We determine the pressure for which the mean nearest-neighbour distance of VCoSe4 (Cmmm) comes to 2.2846 Å, within 0.0030 Å, by a sequence of calculations with LDA in VASP 6.6.1. At settings other than 0, 2.5, 5, 7.5 and 10 GPa, no runs could be done.

A first run is made at 0 GPa. It gives 2.3332 Å. The current result is too high, and pressure usually brings the atoms closer together. This fixes the side on which the next setting is chosen. At 5 GPa the calculation gives 2.2991 Å.

A straight line through the last two runs reaches the target at about 7.1 GPa. The nearest available setting is 7.5 GPa, which gives 2.2845 Å. This result is close enough to the target of 2.2846 Å, so the search stops here, after three runs in total.